Selecting a crystal with a target density from crystals of space group P-4m2 that contain sulfur

Which of 14 crystals of space group P-4m2 that contain sulfur reaches a density of 4.069 g/cm³, within 0.100 g/cm³? To answer this, the density is calculated with MACE-MPA-0 in MACE, one candidate after another. For all candidates the mean atomic mass is known in advance, as the following table shows.

<table>
<tr><th>candidate</th><th>mean atomic mass (u)</th></tr>
<tr><td>Al3CuP2S2</td><td>33.82</td></tr>
<tr><td>Zr2HfSiS8</td><td>53.79</td></tr>
<tr><td>Na2MgS2</td><td>26.88</td></tr>
<tr><td>ZnCdSeS</td><td>72.21</td></tr>
<tr><td>ZnHgS2</td><td>82.52</td></tr>
<tr><td>TiNbS4</td><td>44.84</td></tr>
<tr><td>Zr3HfS8</td><td>59.05</td></tr>
<tr><td>ZnHgTeS</td><td>106.41</td></tr>
<tr><td>ZrSO</td><td>46.43</td></tr>
<tr><td>Hf3TiS8</td><td>69.98</td></tr>
<tr><td>La2MoSbS2</td><td>93.27</td></tr>
<tr><td>ZrHf3S8</td><td>73.60</td></tr>
<tr><td>TlCuS2</td><td>83.01</td></tr>
<tr><td>Hg2TeS</td><td>140.21</td></tr>
</table>

The choice of candidates is guided by earlier results for crystals of space group P-4m2 that contain sulfur, in which the density is mostly higher where the mean atomic mass is higher. The search begins with Zr3HfS8, whose density comes out as 4.686 g/cm³. Because the value exceeds the target, ZrSO is tried next, since its mean atomic mass of 46.43 u is lower. It returns 4.025 g/cm³. This is accordingly the crystal that the search set out to find.